### Which biaxial strain in the (0001) plane gives Fe2Co2Ni (R3m) the density of states near the Fermi level we want

The question here is at which biaxial strain in the (0001) plane the density of states near the Fermi level of Fe2Co2Ni (R3m) reaches 0.95 states/eV per atom, within 0.01 states/eV per atom. We answer it with PBE calculations in the unnamed plane-wave code. Only a fixed set of settings is available for runs, namely -4.5, -3, -1.5 and 0 %.

Our first run is at -4.5 %, with a result of 1.12 states/eV per atom. With the first run at one end of the range and its value too high, the remaining choices all lie on one side. Running -1.5 % gives 0.97 states/eV per atom. We are closer but not yet there, so the next run goes further, to 0 %. It gives 0.95 states/eV per atom. With that, the result is inside the tolerance and no further runs are needed.

The table below collects every run from this page, in the order they were made.

```
strain (%)  DOS within 0.2 eV of the Fermi level (states/eV per atom)
-4.5                                                             1.12
-1.5                                                             0.97
0                                                                0.95
```